# The share of N replaced by C at which Sc2AlN3 (P2/m) reaches a chosen lattice parameter a

The task is to find the share of N replaced by C at which Sc2AlN3 (P2/m) has a lattice parameter a of 5.4196 Å, to within 0.0040 Å. The lattice parameter a is calculated with PBE in VASP. Only the settings 0, 4.17, 8.33 and 16.67 % are available for the runs, so the answer has to be one of these.

We start at 16.67 %. The result is 5.4269 Å. Next comes 4.17 %, which gives 5.4070 Å. It is chosen because the first run, made at the extreme setting, gave a value that was too high, so only settings on the opposite side are left to try. A straight line through the last two runs reaches the target at about 12.1 %. The nearest available setting is 8.33 %, which gives 5.4085 Å. The settings 8.33 % and 16.67 % are neighbours, and the target of 5.4196 Å lies between their results, but neither result is within the tolerance. The closer of the two is 16.67 %, with 5.4269 Å. A straight line between the two results reaches the target at about 13.4 %.